Looking for the pressure that gives ScRu (CsCl type) the wanted mean nearest-neighbour distance

At which pressure does the mean nearest-neighbour distance of ScRu (CsCl type) come to 2.705 Å, give or take 0.004 Å? We answer this with TPSS runs in VASP. The available settings are limited to 0, 4, 8, 12 and 16 GPa, and the answer must be sought among these.

First run at 0 GPa: 2.764 Å. With the value too high and knowing that pressure usually brings the atoms closer together, we step over to 8 GPa. That run gives 2.721 Å. Going by a linear estimate, about 11.0 GPa. The nearest setting is 12 GPa, giving 2.702 Å. 12 GPa does it, with 2.702 Å. That is three runs in total.